### GeO2 (rutile): solving for the pressure at a wanted mean nearest-neighbour distance

For GeO2 (rutile), I searched for the pressure that gives a mean nearest-neighbour distance of 1.8703 Å within 0.0010 Å, using PBEsol in VASP. The setting can only take the values 0, 5, 10 and 15 GPa.

I began at 5 GPa and got 1.8775 Å.

Current result: too high. Pressure usually brings the atoms closer together, so the correction points one way, and 15 GPa is the next run. It gives 1.8621 Å.

Fitting a line through the last two results puts the target near 9.7 GPa. I ran the nearest setting, 10 GPa: 1.8699 Å.

This meets the target within the tolerance. Total: three runs.